At what pressure does the mean nearest-neighbour distance of AlP (wurtzite) come to 2.372 Å, within 0.002 Å? To find out, calculations were run with MACE-MPA-0 in MACE. Calculations are available only at the settings 0, 1, 2, 3 and 4 GPa.

The search begins at 0 GPa, where the result is 2.380 Å. The value so far is too high. Since pressure usually brings the atoms closer together, the next run used 1 GPa, which gave 2.372 Å. This is close enough to the target of 2.372 Å, and the search stops.